This search asks which of 11 crystals that contain vanadium has a Sommerfeld coefficient of 0.903 mJ/(K²·mol of atoms) to within 0.080 mJ/(K²·mol of atoms). Candidates are calculated one by one with PBEsol+DMFT, using w2dynamics 1.1.5 on the bands of Quantum ESPRESSO 7.5. The crystal structures were relaxed beforehand with r2SCAN. The calculations assume a paramagnet at 600 K.

The maximum instantaneous d-shell moment of each candidate is known from previous calculations and is given in the table.

| candidate | max. instantaneous moment of a d shell (μB) |
|---|---|
| Ti2Ta2VN5 (P-6m2) | 1.7 |
| Zr2Ta2VN5 (P-6m2) | 1.7 |
| TiTaV2Ge2 (P4mm) | 1.8 |
| TiV3Mn8 (P-4m2) | 2.0 |
| CaVO3 (Pnma) | 1.6 |
| V2AlC (R-3m) | 1.8 |
| Nb2V2N5 (Cm) | 1.7 |
| TiV3N4 (Pm-3m) | 1.8 |
| KBaV2O6 (Fm-3m) | 1.5 |
| VS (I4_1md) | 1.9 |
| V2Ga (I4/mmm) | 1.9 |

The choice is guided by a trend seen in earlier results for crystals that contain vanadium: a larger maximum instantaneous d-shell moment mostly means a larger Sommerfeld coefficient.

The search begins with TiV3N4. Its calculated Sommerfeld coefficient is 3.080 mJ/(K²·mol of atoms). This is too high, so we go to a crystal with a smaller maximum instantaneous d-shell moment: CaVO3, whose maximum instantaneous d-shell moment is 1.6 μB. It gives 1.807 mJ/(K²·mol of atoms). Linear estimation from the last two results points to a maximum instantaneous d-shell moment of about 1.5 μB. Next is KBaV2O6, closest at 1.5 μB, giving 0.930 mJ/(K²·mol of atoms). This crystal is the one we were looking for.